This entry records a search for the pressure at which NaPTeSe (P3m1) attains a mean nearest-neighbour distance of 2.54 Å to within 0.01 Å, using rSCAN in VASP 6.6.1. Calculations for this entry are available only at 0, 1.5, 3 and 4.5 GPa.

The first run, at 0 GPa, gives 2.57 Å. So far the result is too high. It is known that pressure usually brings the atoms closer together, so 3 GPa is the natural next step, and it gives 2.52 Å. By a linear estimate from the last two runs, the target should lie near 1.8 GPa. Using the closest available setting, 1.5 GPa, gives 2.54 Å. The value is close enough to the target of 2.54 Å, which ends the search after three runs.